Using r2SCAN in VASP, we look for the biaxial strain in the (110) plane at which the mean nearest-neighbour distance of Sr2TaAlO6 (P4/mmm) comes to 2.100 Å, with a tolerance of 0.001 Å. Only the settings -0.75, 0, +0.75 and +1.5 % are open to us for calculations.

The search starts at 0 %, where the result is 2.084 Å.

The current value is too low, and stretching a crystal usually moves its atoms apart. The next setting is therefore +1.5 %. It returns 2.101 Å.

Since the value is within the tolerance, the search ends.